Among 12 crystals that contain selenium, a crystal with a minimum direct gap of 1.638 eV, within 0.200 eV, is sought. Each candidate is calculated in turn with DD-r2SCANH using VASP. Structural relaxation preceded these calculations and was carried out with HSE06+D3.

For every candidate, the mean atomic mass is known in advance, as listed here.

<table>
<tr><th>candidate</th><th>mean atomic mass (u)</th></tr>
<tr><td>InSe (P6_3/mmc)</td><td>96.9</td></tr>
<tr><td>MoSe2 (P6_3/mmc)</td><td>84.6</td></tr>
<tr><td>H4SeCN2 (P2_12_12)</td><td>15.4</td></tr>
<tr><td>H4SeCN2 (Pmc2_1)</td><td>15.4</td></tr>
<tr><td>GaSe (P-6m2)</td><td>74.3</td></tr>
<tr><td>Se2C (Pnma)</td><td>56.7</td></tr>
<tr><td>Bi2TeSe2 (R-3m)</td><td>140.7</td></tr>
<tr><td>Se2C (Pa-3)</td><td>56.7</td></tr>
<tr><td>Bi2Te2Se (R-3m)</td><td>150.4</td></tr>
<tr><td>Se2C (P4_2/mnm)</td><td>56.7</td></tr>
<tr><td>Se2C (rutile)</td><td>56.7</td></tr>
<tr><td>Ga8Se5S3 (P3m1)</td><td>65.6</td></tr>
</table>

As a guide, earlier data on crystals that contain selenium show that the minimum direct gap is mostly smaller for those whose mean atomic mass is higher.

Candidate 1 is Se2C (P4_2/mnm), and the result is 4.609 eV. Too high. Moving to a higher mean atomic mass, the next candidate is Bi2TeSe2 (140.7 u), with a result of 1.296 eV. This is below the target, so the next candidate has a lower mean atomic mass: InSe, with a mean atomic mass of 96.9 u. It gives 1.646 eV. The result agrees with the target of 1.638 eV within the tolerance. The search ends with this crystal.